## Matching a target density within crystals of two elements

Which of 11 crystals of two elements comes to a density of 5.44 g/cm³, give or take 0.10 g/cm³? To find out, PBE+SOC calculations in VASP are run for one candidate at a time.

The following table lists the candidates with the mean atomic mass of each, taken as known.

| candidate | mean atomic mass (u) |
|---|---|
| SrAl3 (Cu3Au type) | 42 |
| TiTe (rock salt) | 88 |
| GaAs (zinc blende) | 72 |
| PbS (zinc blende) | 120 |
| GaP (zinc blende) | 50 |
| CdSe (zinc blende) | 96 |
| GaSb (zinc blende) | 96 |
| GaN (zinc blende) | 42 |
| KBr (rock salt) | 60 |
| MgSe (rock salt) | 52 |
| HgTe (rock salt) | 164 |

For crystals of two elements, earlier calculations indicate that where the mean atomic mass is higher, the density is mostly higher as well. This trend steers the search.

Starting with CdSe, the calculation gives 5.32 g/cm³.

To bring the result up, a crystal with a higher mean atomic mass is needed, and PbS, with a mean atomic mass of 120 u, gives 5.41 g/cm³.

The value is close enough to the target of 5.44 g/cm³, so the search ends with this crystal.